Looking through crystals that contain bismuth for the right volume per atom

Among 8 crystals that contain bismuth, we are looking for a volume per atom of 30.0 Å³, within 0.3 Å³, calculating one candidate after another with r2SCAN+D3(BJ) in VASP 6.6.1. Here is the mean atomic mass of each candidate, which we already know:

```
candidate         mean atomic mass (u)
BiSeI (Pnma)                    138.28
Bi5SbTe8S (Cm)                  147.97
BiSeCl (Pnma)                   107.80
Sc4Bi2Te8Se (Cm)                113.17
InBiTeS2 (Pm)                   103.10
BiSb3S6 (Cm)                     76.66
Bi3SbTe6 (R3m)                  151.43
SrBiAsS6 (P312)                  62.65
```

Earlier results for crystals that contain bismuth show that those with a higher mean atomic mass mostly have a larger volume per atom. We use this to guide the choice.

First up is Sc4Bi2Te8Se, with a volume per atom of 31.2 Å³. That is too high, so we moved to a crystal with a lower mean atomic mass: InBiTeS2, at 103.10 u. It gives 27.3 Å³. A linear estimate from the last two results points to a mean atomic mass near 110.07 u. The nearest remaining candidate is BiSeCl (107.80 u), which gives 27.9 Å³. Here is where things stand: no remaining candidate has a mean atomic mass between 107.80 u and 113.17 u, which is the window the results and the search rule point to. The nearest value we found was 31.2 Å³, for Sc4Bi2Te8Se. That closes the search.